**Searching crystals of space group P-3m1 for a target elastic constant C12**

There are 12 crystals of space group P-3m1 to choose from. We want an elastic constant C12 of 69 GPa, with a tolerance of 4 GPa. MACE computes one candidate at a time with MACE-MPA-0+D3(BJ). The formation energies below are taken from earlier calculations, one per candidate.

```
candidate	formation energy (eV/atom)
Zr2Hf3S10	-1.6747
BaHfAs2O8	-2.3916
SiSn4Se10	-0.3740
GaInTeSe	-0.3778
HfZnAl2O6	-2.8717
ZrPtS4	-1.0220
Bi4Sb2Se3	-0.1960
ZrSn3Se8	-0.6459
Ba2SrZrTi2O9	-3.3736
PtSnS4	-0.4964
Ce2SnO6	-2.9920
MoSeS	-0.8294
```

Earlier results for crystals of space group P-3m1 show a pattern. Those with a higher formation energy mostly have a lower elastic constant C12. This guides the choice.

1. The search begins with Ba2SrZrTi2O9. It gives 101 GPa.
2. The value is too high. We choose BaHfAs2O8, whose formation energy is higher, at -2.3916 eV/atom. It returns 71 GPa.

This crystal fits. The search is complete after two runs.